Be2Cd2TeS3 (P3m1): steering its minimum direct gap with the thickness of a film with (11-20) faces

Which thickness of a film with (11-20) faces brings the minimum direct gap of Be2Cd2TeS3 (P3m1) to 1.986 eV, give or take 0.070 eV? Runs with PBE in GPAW 26.7.0 settle it. The available runs cover 3.9, 5.9, 7.8 and 9.8 Å and nothing in between.

We start at 9.8 Å and obtain 1.387 eV.

The search began at one boundary of the settings, where the value proved too low. Moving to the only side left, it tries 7.8 Å and finds 1.691 eV.

The value moved toward the target without reaching it. Going further on, to 3.9 Å, gives 2.743 eV.

One result at 3.9 Å lies on one side of the target and one at 7.8 Å on the other, so we run at 5.9 Å in between and obtain 1.950 eV.

With the target reached within the tolerance, no further runs are needed. In total the search took four runs.